### Search for a target minimum direct gap among crystals of space group I-4

Which of 10 crystals of space group I-4 has a minimum direct gap of 2.275 eV, to within 0.080 eV? The minimum direct gap is obtained candidate by candidate from PBE+D3 calculations in SIESTA. Earlier calculations give the mean nearest-neighbour distance of each candidate, as listed in the following table.

| candidate | mean nearest-neighbour distance (Å) |
|---|---|
| Cu2HgSiSe4 | 2.41 |
| AlGa4Sb5 | 2.68 |
| Ga2CdTe4 | 2.70 |
| Ga2CdS4 | 2.35 |
| AlGa4As5 | 2.48 |
| Ga2CdSe4 | 2.49 |
| AlGa4P5 | 2.38 |
| AlGa4N5 | 1.93 |
| LiH2N | 1.30 |
| Ga5AsP4 | 2.40 |

Earlier results for crystals of space group I-4 show that those with a larger mean nearest-neighbour distance mostly have a smaller minimum direct gap. This trend guides the choice of candidates.

The search begins with Ga2CdTe4, whose minimum direct gap comes out as 1.101 eV.

Since the result is too low, Ga2CdS4 is chosen next for its smaller mean nearest-neighbour distance (2.35 Å). Its calculation yields 2.262 eV.

This crystal is therefore the one sought, and the search ends.